# Finding the biaxial strain in the (0001) plane for a target density in BN (P-6m2)

Target: a density of 2.288 g/cm³ ± 0.008 g/cm³ for BN (P-6m2), by adjusting the biaxial strain in the (0001) plane. Calculations: rev-vdW-DF2, VASP 6.6.1. Only the settings -1.6, -0.8, 0, +0.8 and +1.6 % are available for runs.

A first run at 0 % yields 2.331 g/cm³. The value so far is too high. Since stretching a crystal usually lowers its density, the next setting is +1.6 %, which gives 2.257 g/cm³. The last two runs, joined by a straight line, point to about +0.93 %. The closest setting we can use is +0.8 %, giving 2.293 g/cm³. With this result inside the tolerance, the search is complete.